To find the biaxial strain in the (100) plane at which the volume per atom of HfTi2NbN4 (P4mm) comes to 10.392 Å³, give or take 0.020 Å³, I did a series of PBEsol runs in VASP. Runs are possible at -1.5, -0.75, 0, +0.75 and +1.5 % and at no other settings.

First run: 0 %, result 10.196 Å³.

The result so far is too low. Since stretching a crystal usually gives it more volume, I moved to +0.75 %, which gives 10.299 Å³.

By a straight line through the two latest results the target lies at about +1.43 %. At +1.5 %, the closest available, I get 10.404 Å³.

The target of 10.392 Å³ is met within the tolerance, and the search stops.